## Matching a target volume per atom within a set of crystals of space group P4/mmm that contain sulfur

Here the search is over 8 crystals of space group P4/mmm that contain sulfur for a volume per atom of 18.2 Å³, allowing 0.3 Å³. The calculations are done one at a time with PBE in Quantum ESPRESSO. Each candidate's mean atomic mass is known beforehand and shown below.

```
candidate  mean atomic mass (u)
CdPbSeS                     108
Sr2TiNbS6                    51
BaSrTi2S6                    51
SnPb3S4                     109
Sn2TeS                       99
NaLiSc2S4                    31
Zn4P2S                       51
LaYS2                        73
```

For crystals of space group P4/mmm that contain sulfur, earlier results show that those with a higher mean atomic mass mostly have a larger volume per atom. That helps decide which candidate to try next.

1. Starting with Sr2TiNbS6, the calculated volume per atom is 22.4 Å³.
2. This is too high. Going to a lower mean atomic mass leads to NaLiSc2S4, at 31 u, which gives 18.4 Å³.

So this is the one, and the search ends after two runs.